**Matching a desired volume per atom among crystals of space group C2/m**

This search aims to find which of 15 crystals of space group C2/m reaches a volume per atom of 16.095 Å³, to within 0.400 Å³. The calculations use LDA in Quantum ESPRESSO, one crystal after another. For every candidate, the mean atomic mass is known in advance and given in the following table.

```json
[
  {"candidate": "NbW2Mo3", "mean atomic mass (u)": 124.7},
  {"candidate": "CoNi6Pt7", "mean atomic mass (u)": 126.9},
  {"candidate": "CsSc3Au2Te6", "mean atomic mass (u)": 118.9},
  {"candidate": "Ag3Au", "mean atomic mass (u)": 130.1},
  {"candidate": "Nb4ZnPt", "mean atomic mass (u)": 105.3},
  {"candidate": "Sc2AlIn3N6", "mean atomic mass (u)": 45.4},
  {"candidate": "In2Si2O7", "mean atomic mass (u)": 36.2},
  {"candidate": "CoHgPd2O4", "mean atomic mass (u)": 67.0},
  {"candidate": "Ti4ZnPt", "mean atomic mass (u)": 75.3},
  {"candidate": "Hf4ZnPt", "mean atomic mass (u)": 162.4},
  {"candidate": "MgZn2O3", "mean atomic mass (u)": 33.8},
  {"candidate": "TiO2", "mean atomic mass (u)": 26.6},
  {"candidate": "ZnAg3", "mean atomic mass (u)": 97.2},
  {"candidate": "Li3Zn2SbO6", "mean atomic mass (u)": 30.8},
  {"candidate": "Zr4ZnPt", "mean atomic mass (u)": 104.2}
]
```

Earlier results for crystals of space group C2/m offer a useful guide: among them, a higher mean atomic mass mostly goes with a larger volume per atom. That pattern shapes the choice of which candidate to try.

The calculation begins with Sc2AlIn3N6 and returns 11.096 Å³.

The result falls short, which calls for a crystal with a higher mean atomic mass. The choice falls on ZnAg3, at 97.2 u, and the calculation gives 15.377 Å³.

A straight line through the last two results puts the target at a mean atomic mass of about 105.9 u. Of the crystals left, Nb4ZnPt comes closest with 105.3 u, and it gives 16.282 Å³.

This result is close enough to the target of 16.095 Å³, which makes this crystal the one sought.